Using VASP 6.6.1 with PBEsol, we search for the share of Y replaced by Ti at which the volume per atom of Y3AlN4 (P-43m) equals 15.69 Å³, allowing 0.20 Å³. Runs can be performed at 0, 33.3, 66.7 and 100 %, but not at any intermediate setting.

At 100 %, the first result is 11.53 Å³.

Our first choice was an extreme setting, and its result was too low. All remaining candidates therefore lie on one side, and 33.3 % comes next, with a result of 14.20 Å³.

The last step went the right way but not far enough, so we go on to 0 %, which gives 15.75 Å³.

The result falls within the tolerance, and no further runs are needed.